**Finding the biaxial strain in the (001) plane that gives LiInO (P4/mmm) a specified minimum optical phonon frequency**

At which biaxial strain in the (001) plane does the minimum optical phonon frequency of LiInO (P4/mmm) come to 75.1 cm⁻¹, within 0.5 cm⁻¹? Calculations with MACE-MPA-0, carried out in MACE 0.3.16, are used to answer this. Calculations can be carried out only at the following settings: 0, +0.5, +1 and +1.5 %.

At 0 %, the first calculation yields 84.9 cm⁻¹. The first run, at the extreme setting, gave a value that was too high, which leaves only one direction open. The run at +0.5 % comes next and yields 82.3 cm⁻¹.

Drawing a straight line through the last two points puts the target near +1.88 %. The next run is therefore made at +1.5 %, the nearest available setting, and gives 74.8 cm⁻¹. The target is thus met within the tolerance, and the search concludes after three runs.

All of the runs discussed above appear in the following table, in chronological order.

```
strain (%)  min. optical phonon at Γ (cm⁻¹)
0                                      84.9
0.5                                    82.3
1.5                                    74.8
```